Progress report: strain along [001] under uniaxial stress and the transverse strain of Si4Ge3SnC2 (Cm)

The aim of this search is the strain along [001] under uniaxial stress that brings the transverse strain of Si4Ge3SnC2 (Cm) to 0.383 % within 0.050 %. All runs use PET-OMat-S in UPET. I can only run calculations at the following settings: -2, -1, +1 and +2 %.

My first calculation was at −2 %. The result is 0.475 %. The value so far was too high. Since a crystal that is stretched in one direction usually shrinks across it, I moved to +1 %, on the side this points to, and obtained −0.232 %. The runs at −2 % and +1 % lie on either side of the target. At −1 %, between the two, I get 0.234 %. Neither −2 % nor −1 % gives a result within the tolerance, although they are neighbouring settings and the target of 0.383 % lies between their results. The nearest I can get is −2 %, with 0.475 %. By a straight line between the two results, the target would be reached at about −1.6 %.